Using VASP at the PBEsol level, we searched for the strain along [010] under uniaxial stress giving HgPtO2 (P2_1/c) a volume per atom of 14.907 Å³, within 0.006 Å³. Only -2, -1, 0, +1 and +2 % can be used as settings for the runs.

The run at 0 % comes out at 14.876 Å³. The value so far is too low. Since stretching a crystal usually gives it more volume, the next run uses +2 %, which gives 14.932 Å³. Linearly, the target should lie near +1.1 %. The closest setting available is +1 %, and it gives 14.905 Å³. This is close enough to 14.907 Å³, and the search ends after three runs.